## Which of the films with (11-20) faces that contain bismuth has the wanted surface energy

Target surface energy: 0.27 J/m², within 0.02 J/m². Candidates: 9 films with (11-20) faces that contain bismuth. Calculated one by one, MACE-MPA-0, MACE. Below is the mean nearest-neighbour distance for every candidate, taken from earlier calculations.

<table>
<tr><th>candidate</th><th>crystal structure</th><th>film</th><th>mean nearest-neighbour distance (Å)</th></tr>
<tr><td>TlBiSe2(11-20)</td><td>R-3m</td><td>4.3 Å</td><td>2.8360</td></tr>
<tr><td>Bi(11-20)</td><td>R-3m</td><td>9.2 Å</td><td>3.0690</td></tr>
<tr><td>PdPtBiSb(11-20)</td><td>P3m1</td><td>4.3 Å</td><td>2.6587</td></tr>
<tr><td>NaBiS2(11-20)</td><td>R-3m</td><td>16.1 Å</td><td>2.7202</td></tr>
<tr><td>LiBiO3(11-20)</td><td>R-3c</td><td>8.2 Å</td><td>1.9927</td></tr>
<tr><td>MnBi(11-20)</td><td>NiAs type</td><td>8.6 Å</td><td>2.8469</td></tr>
<tr><td>Li2NbBiO6(11-20)</td><td>R-3</td><td>7.9 Å</td><td>1.9686</td></tr>
<tr><td>ZnInNiBi(11-20)</td><td>P3m1</td><td>4.3 Å</td><td>2.5515</td></tr>
<tr><td>CuBi(11-20)</td><td>NiAs type</td><td>4.4 Å</td><td>2.6245</td></tr>
</table>

For films with (11-20) faces that contain bismuth, a larger mean nearest-neighbour distance mostly goes with a lower surface energy. That is from earlier results. We use it to pick the next candidate.

Started with ZnInNiBi(11-20). Got 0.56 J/m². The value is too high. With a larger mean nearest-neighbour distance of 2.8469 Å, MnBi(11-20) is next and gives 0.81 J/m². Wrong direction with MnBi(11-20), despite its mean nearest-neighbour distance. Keep searching. Over target, so larger mean nearest-neighbour distance next. Candidate Bi(11-20), mean nearest-neighbour distance 3.0690 Å. Result: 0.26 J/m². This is the crystal we were looking for. The search ends.